**Volume per atom of Mn4N (Pm-3m) as a function of biaxial strain in the (111) plane**

At which biaxial strain in the (111) plane does the volume per atom of Mn4N (Pm-3m) come to 9.699 Å³, within 0.020 Å³? Runs with PBEsol in the unnamed plane-wave code were made to find out. The set of settings was fixed in advance at -2.4, -1.2, 0 and +1.2 %, so runs could be made at these values only.

A first run at 0 % gave 10.010 Å³.

So far the value had been too high. It is known that stretching a crystal usually gives it more volume. On that basis -2.4 % was chosen next, and it gave 9.713 Å³.

That met the target of 9.699 Å³ within the tolerance, so the search stopped.